Adjusting share of In replaced by Al to obtain a given density for InAs (zinc blende)

I want to find the share of In replaced by Al at which InAs (zinc blende) has a density of 4.80 g/cm³, within 0.10 g/cm³. For this, I run PBEsol+D3 calculations in SIESTA. I can run the calculations only at the following settings: 0, 25, 50, 75 and 100 %.

The first run, at 100 %, gives 3.69 g/cm³.

I began at the extreme setting of the range. That result fell short of the target, which leaves only the settings on one side. With 75 % I get 4.27 g/cm³.

A straight line through the last two runs reaches the target at about 52 %. The nearest available setting is 50 %, which gives 4.78 g/cm³.

The result lies within the tolerance. I end the search after three runs.